This section identifies which of 15 crystals of space group R3m reaches a minimum optical phonon frequency of 49 cm⁻¹ to within 5 cm⁻¹. Each candidate is calculated in turn with PET-MAD-S 1.6 in UPET.

The mean nearest-neighbour distance of each candidate is known from earlier calculations and is listed below.

| candidate | mean nearest-neighbour distance (Å) |
|---|---|
| In7P3N4 | 2.2711 |
| Al5B2As5P2 | 2.2724 |
| SiSn3Pb | 2.7341 |
| HfTiC | 2.1666 |
| TiWMoC2 | 2.1084 |
| NaAsBrN | 2.4389 |
| TiWBC | 2.1907 |
| CdSiN2 | 1.8311 |
| Si3Sn | 2.4177 |
| GaBSb2 | 2.3832 |
| Al5As3P2 | 2.4067 |
| Cd3Pt2Sn | 2.7386 |
| GaAlAs2 | 2.4566 |
| MgHgS2 | 2.4851 |
| Zn3Cd4Te6Se | 2.6888 |

Earlier results for crystals of space group R3m link a larger mean nearest-neighbour distance to a lower minimum optical phonon frequency in most cases, and the candidates are chosen accordingly.

We start with TiWMoC2, which gives 92 cm⁻¹. The value is too high. We therefore turn to GaBSb2, whose mean nearest-neighbour distance is larger at 2.3832 Å, and obtain 62 cm⁻¹. The linear estimate from the last two results places the target near a mean nearest-neighbour distance of 2.5023 Å. The closest remaining candidate is MgHgS2, at 2.4851 Å, which yields 47 cm⁻¹. The search is thus complete after three runs, with this crystal as the result.